### Finding the shear strain between [100] and [001] at which IrRu5WMo (Amm2) reaches a set mean nearest-neighbour distance

Sought is the shear strain between [100] and [001] that brings the mean nearest-neighbour distance of IrRu5WMo (Amm2) to 2.6640 Å, to within 0.0020 Å, as calculated with PET-OMat-S in UPET. At settings other than 0, +1.2, +2.4 and +3.6 %, no runs are possible.

The first run, at 0 %, gives 2.6898 Å. At the outermost setting the value was already too high. The remaining settings therefore all lie on one side, and +2.4 % comes next, giving 2.6629 Å. The search therefore ends here, after two runs, with a result close enough to 2.6640 Å.